We have 17 crystals that contain gallium and want one whose transverse speed of sound is 1.7 km/s, give or take 0.1 km/s. We calculate the transverse speed of sound for one candidate after another with SevenNet-l3i5 in SevenNet.

The table gives the mean atomic mass of each candidate, which we know from the start:

<table>
<tr><th>candidate</th><th>mean atomic mass (u)</th></tr>
<tr><td>Ga4In2SbAs4P (Pm)</td><td>80</td></tr>
<tr><td>Y6GaInN8 (C2/m)</td><td>52</td></tr>
<tr><td>Lu3GaInN5 (R3m)</td><td>78</td></tr>
<tr><td>ScGaIn2O6 (P-6m2)</td><td>44</td></tr>
<tr><td>YAl2GaO6 (R3)</td><td>31</td></tr>
<tr><td>GaAlN2 (P3m1)</td><td>31</td></tr>
<tr><td>MnGaInO4 (R3m)</td><td>43</td></tr>
<tr><td>Sc2AlGaInN5 (C2/m)</td><td>37</td></tr>
<tr><td>Ga6PN5 (Cm)</td><td>43</td></tr>
<tr><td>Ga2In3As5 (C2)</td><td>86</td></tr>
<tr><td>Lu2GaInO6 (R3)</td><td>63</td></tr>
<tr><td>GaAlP2 (P4/mmm)</td><td>40</td></tr>
<tr><td>MgGaInO4 (R3m)</td><td>39</td></tr>
<tr><td>Hf8Al3Ga (P422)</td><td>132</td></tr>
<tr><td>Sc2GaInS6 (Cm)</td><td>47</td></tr>
<tr><td>AlGa3In2Sb6 (P3m1)</td><td>100</td></tr>
<tr><td>GaP (zinc blende)</td><td>50</td></tr>
</table>

For crystals that contain gallium, earlier results tell us something useful: when the mean atomic mass is higher, the transverse speed of sound is mostly lower. So we let the mean atomic mass steer the search.

The first candidate is GaAlP2, which gives 3.3 km/s. That is too high, so we pick a crystal with a higher mean atomic mass: AlGa3In2Sb6, at 100 u, which gives 1.7 km/s. So this is the crystal we are looking for, and we stop after two runs.